### Screening crystals that contain cadmium for a target volume per atom

Which of these 9 crystals that contain cadmium comes to a volume per atom of 31.90 Å³ within 0.70 Å³? Candidates are taken one at a time, with SevenNet-l3i5+D3(BJ) calculations in SevenNet. Below, for each candidate, is its mean atomic mass, which is known beforehand.

| candidate | mean atomic mass (u) |
|---|---|
| CdSiAs2 (I-42d) | 72.6 |
| Zn4Cd3Se3S4 (R3m) | 68.9 |
| MgZn3CdO5 (R3m) | 41.3 |
| Al6Cd4SO12 (I-43m) | 36.3 |
| BeCd3Te2Se2 (P3m1) | 94.9 |
| CdHgTeSe (R3m) | 129.9 |
| CdS (zinc blende) | 72.2 |
| Cd3HgTe2Se2 (P3m1) | 118.9 |
| MgCd2HgS4 (Cm) | 72.2 |

As a guide: in earlier results for crystals that contain cadmium, a higher mean atomic mass usually came with a larger volume per atom. First up is MgZn3CdO5, which gives 12.91 Å³. The value falls short, so we pick CdHgTeSe, with a higher mean atomic mass of 129.9 u. Result: 32.02 Å³. That is the one. Two runs in all.